The aim here is to find the strain along [001] under uniaxial stress at which the volume per atom of Al2InN3 (Cmc2_1) comes to 11.900 Å³, within 0.010 Å³. Each step is an r2SCAN calculation run in VASP 6.6.1. Calculations are available only at -1.5, -0.75, 0, +0.75 and +1.5 %, so the answer has to be one of these settings.

The search opens with a run at +0.75 %, which gives 11.958 Å³. With the value too high, the relevant fact is that stretching a crystal usually gives it more volume. Accordingly the next run uses 0 %, giving 11.905 Å³. This lies within the tolerance, so 11.900 Å³ counts as reached after two runs in total.